This part of the data set looks for a crystal among 12 crystals that contain tin whose net spin moment per atom is 0.584 μB, to within 0.060 μB. Candidates are calculated one after the other with PBE in the unnamed plane-wave code. Earlier calculations supply the mean nearest-neighbour distance of the candidates, and the table below gathers these values.

```
candidate,structure,mean nearest-neighbour distance (Å)
Cu2SnF6,P-31m,2.115
TiSi2GeSn2C2,P3m1,2.217
CdCu2SnO4,P-3m1,1.920
LaGdGe2Sn2,I-4m2,2.872
MnSnO3,R-3,2.083
Fe2SiSn,P-6m2,2.436
Mn3Fe3Sn2,P-6m2,2.534
ReSnS4,Imma,2.422
MnNi2Sn,Heusler,2.623
CoSn,NiAs type,2.551
Mn3Co3Sn2,Amm2,2.528
TiCo2SnO6,R3,1.982
```

Since earlier results for crystals that contain tin show that those with a larger mean nearest-neighbour distance mostly also have a larger net spin moment per atom, the mean nearest-neighbour distance served as a guide in choosing the next candidate. Calculating Cu2SnF6 first yields a net spin moment per atom of 0.021 μB. Since the value lies below the target, the search moves to a larger mean nearest-neighbour distance and takes ReSnS4 (2.422 Å), which yields 0.056 μB. To bring the value up, the search turns to MnNi2Sn, which has a larger mean nearest-neighbour distance of 2.623 Å. Its result is 1.024 μB. From a straight line through the previous two points, the target should correspond to a mean nearest-neighbour distance of about 2.532 Å. The candidate nearest to this is Mn3Fe3Sn2, with 2.534 Å, which gives 1.498 μB. Contrary to the rule of thumb, Mn3Fe3Sn2 took the value further from the target. The mean nearest-neighbour distance evidently does not decide the outcome by itself, and the search goes on. Being above the target, this calls for a smaller mean nearest-neighbour distance. The next candidate is therefore Fe2SiSn, whose mean nearest-neighbour distance of 2.436 Å leads to 0.606 μB. This crystal is therefore the one the search was looking for, found after five runs.